### Tuning the density of Si3N4 (I-43d) by pressure

Which pressure gives Si3N4 (I-43d) a density of 3.490 g/cm³, within 0.005 g/cm³? Runs with PBEsol in VASP 6.6.1 are used to find it. Runs are available only at 0, 2, 4, 6 and 8 GPa.

The first run, at 0 GPa, gives 3.462 g/cm³. The last result was too low. The next setting was chosen on the side indicated by a known effect. That effect is that pressure raises the density. With 2 GPa, the value is 3.488 g/cm³. This is within the tolerance of the target, so the search stops.